Calculations with PET-MAD-S 1.6 in UPET 0.3.1 were used to establish the share of In replaced by Al at which In2SbP (Cm) attained a lattice parameter c of 7.654 Å, with a tolerance of 0.020 Å. The grid of settings comprised 0, 25, 50, 75 and 100 % only.

Starting at 100 %, we obtained 7.164 Å. The starting run was made at the end of the available range, and its value was too low. Only settings on one side were left, and 50 % was tried next. It gave 7.371 Å. Since the previous step was in the correct direction but too small, a run at 25 %, further along, was carried out. It yielded 7.487 Å. The last step had moved in the right direction but not far enough, so the next run was made further on, at 0 %. It gave 7.645 Å. With this result inside the tolerance, the search ended.